Calculations with RPBE, carried out in VASP for one candidate after another, are used to find which of 12 crystals that contain iron has a net spin moment per atom of 0.617 μB within 0.050 μB. Geometries were taken from an earlier relaxation with PBE. Values of the density of states near the Fermi level, known from earlier calculations, are available for all candidates and are gathered below.

| candidate | DOS within 0.2 eV of the Fermi level (states/eV per atom) |
|---|---|
| MnFe3 (Cmmm) | 1.004 |
| Fe4C (Pm-3m) | 1.077 |
| Mn3FeP4 (Pm) | 0.581 |
| MnFeCo2Ni4 (P-4m2) | 0.905 |
| Fe6SiGe (P4/mmm) | 0.718 |
| FeGe3Te2SeS (Pm) | 0.303 |
| Cr3Ga2Fe3C2 (P-4m2) | 0.769 |
| LaFeO3 (cubic perovskite) | 0.473 |
| Mn3FeSb4 (P2/m) | 0.727 |
| V3Ga2Fe3C2 (P-4m2) | 0.862 |
| MnFe5Ge2Sn2 (Cm) | 0.540 |
| FeCu2SnS4 (I-42m) | 0.291 |

Previous results for crystals that contain iron indicate that a higher density of states near the Fermi level mostly comes with a larger net spin moment per atom. Candidates are chosen with this in mind.

A first calculation, for MnFeCo2Ni4, yields a net spin moment per atom of 1.464 μB. Being too high, the value points to a lower density of states near the Fermi level. Accordingly, LaFeO3 (0.473 states/eV per atom) is calculated next, giving 0.629 μB. This crystal is the one sought, and the search ends after two runs.